This page records a search among 12 crystals that contain barium for a formation energy of −1.01 eV/atom (tolerance 0.10 eV/atom). Each candidate was calculated individually with r2SCAN as implemented in the unnamed plane-wave code.

The following table lists the volume per atom of each candidate, taken from earlier calculations.

| candidate | volume per atom (Å³) |
|---|---|
| Ba2In2O5 (Ima2) | 17.0 |
| Ba2LaTaO6 (Fm-3m) | 16.4 |
| KBaTa2O6 (Fm-3m) | 13.2 |
| Ba2SrTi3O9 (Pmm2) | 12.6 |
| BaSrHf2O6 (P4/mmm) | 14.3 |
| BaMgSi (P4/nmm) | 28.3 |
| BaIn2 (Imma) | 32.6 |
| BaTe2O6 (Cmcm) | 14.7 |
| BaLiF3 (cubic perovskite) | 12.6 |
| Ba2PbBiS6 (C2/m) | 28.0 |
| Ba3TiSn2O9 (P-3m1) | 13.6 |
| Ba3ZrSn2O9 (P-3m1) | 14.3 |

Among crystals that contain barium, a larger volume per atom has in earlier results mostly gone together with a higher formation energy, and the search makes use of this. The search begins with Ba3TiSn2O9, which gives −2.78 eV/atom. The next candidate is BaMgSi, selected for its larger volume per atom of 28.3 Å³, since the previous value was too low. Its result is −0.48 eV/atom. The value lies above the target. Ba2PbBiS6, whose volume per atom is smaller at 28.0 Å³, is therefore calculated next and gives −1.05 eV/atom. This is the crystal that was looked for, and the search concludes after three runs.